**MoP (WC type): setting the Fermi velocity by way of the biaxial strain in the (0001) plane**

For MoP (WC type), where does the Fermi velocity hit 6.62 ×10⁵ m/s, to within 0.03 ×10⁵ m/s, as we vary the biaxial strain in the (0001) plane? We find out with LDA in Quantum ESPRESSO 7.5. Keep in mind, though, that runs are possible at -2.25, -1.5, -0.75 and 0 % and nowhere in between.

We start at 0 %, which gives 6.42 ×10⁵ m/s.

An extreme setting was tried first, and its value is too low. The search therefore moves to the remaining side, starting with -1.5 %, which yields 6.79 ×10⁵ m/s.

From the last two runs, a straight line suggests about -0.81 %. So -0.75 % is next, being the nearest we have, and it comes out at 6.63 ×10⁵ m/s.

That result is within the tolerance, and the search ends.